**Which of the crystals that contain platinum has the wanted degree of spin polarisation near the Fermi level**

I wanted one of 8 crystals that contain platinum with a degree of spin polarisation near the Fermi level of 68.64 %, within 1.00 %. The candidates were calculated one by one with revPBE in SIESTA. Structural relaxation was done separately, with PBE, before any of these values were calculated. The mean atomic mass is already known for every candidate:

```
candidate           mean atomic mass (u)
FeNiPt (P3m1)                     103.21
Fe3Co2Pt (Cmmm)                    80.08
FePt9 (P-6m2)                     181.16
FePt3 (Cu3Au type)                160.27
FePdPt (P3m1)                     119.12
Co3Cu2Pt3 (R3m)                   111.14
Fe3Ni2Pt (C2/m)                    80.00
CoPd2Pt (Cm)                      116.71
```

Earlier results for crystals that contain platinum show that a higher mean atomic mass mostly goes with a lower degree of spin polarisation near the Fermi level, so that's a useful guide for picking the next candidate. CoPd2Pt comes first, at 58.72 %. That's below the target. Next is FeNiPt, whose mean atomic mass is lower at 103.21 u, and it gives 59.34 %. Since the result is below the target, I picked a crystal with a lower mean atomic mass, Fe3Co2Pt with 80.08 u, and got 71.56 %. After three runs, I have to report that the search came up empty. The results and the search rule both point to a mean atomic mass somewhere between 80.08 u and 103.21 u, and there's no untried candidate in that interval. Fe3Co2Pt's value of 71.56 % was the nearest we got.